The aim is to find which of 8 crystals with the wurtzite structure has a band gap of 3.316 eV within 0.070 eV. Calculations with G0W0@r2SCAN in VASP 6.6.1 treat the candidates one after the other. The crystal structures come from a prior relaxation with r2SCAN. For every candidate, the mean atomic mass is already known and appears in the table below.

```
candidate  mean atomic mass (u)
CdSe                      95.69
ZnTe                      96.49
CdTe                     120.00
BP                        20.89
AlAs                      50.95
SiC                       20.05
ZnSe                      72.18
GeC                       42.32
```

The choice of candidates follows a trend seen in earlier results for crystals with the wurtzite structure. In these, a higher mean atomic mass usually comes with a smaller band gap. We start with AlAs and obtain a band gap of 2.569 eV. The result lies below the target, which points to SiC with its lower mean atomic mass of 20.05 u. It yields 3.322 eV. The crystal thus meets the target of 3.316 eV, and no further candidate is needed.